To determine the biaxial strain in its plane at which HfTeSe (single layer) attains a film height of 3.135 Å, within 0.020 Å, a series of PET-OMat-S calculations was carried out in UPET. Only the settings 0, +1.5, +3 and +6 % can be examined, as the runs are restricted to these values.

A first run at 0 % produces 3.313 Å. With the first run placed at one end of the range of settings and its result too high, the remaining candidates all lay on one side, and the following run, at +1.5 %, gave 3.258 Å.

According to a linear estimate from the last two runs, the target lies near +4.9 %. At +6 %, the nearest setting available, the calculation yields 3.088 Å. The target lies between the results at +1.5 % and +6 %, so the next calculation is made at +3 %, between them. It gives 3.204 Å. The search thus closes without a match. The results at +3 % and +6 % lie on either side of the target of 3.135 Å, with +6 % the nearer at 3.088 Å, but neither is within the tolerance. Joining the two results by a straight line puts the target at approximately +4.8 %.